To determine the strain along [0001] under uniaxial stress that gives ZrHf2BC2 (P3m1) a volume per atom of 13.132 Å³ (within 0.010 Å³), I performed calculations with PBE in VASP. The available data are limited to the settings -1, 0, +1 and +2 %.

The first run, at 0 %, gives 13.200 Å³. The search has so far produced a value that is too high. As stretching a crystal usually gives it more volume, the setting to try next is -1 %. Its result is 13.133 Å³. That is close enough to 13.132 Å³, and the search is complete.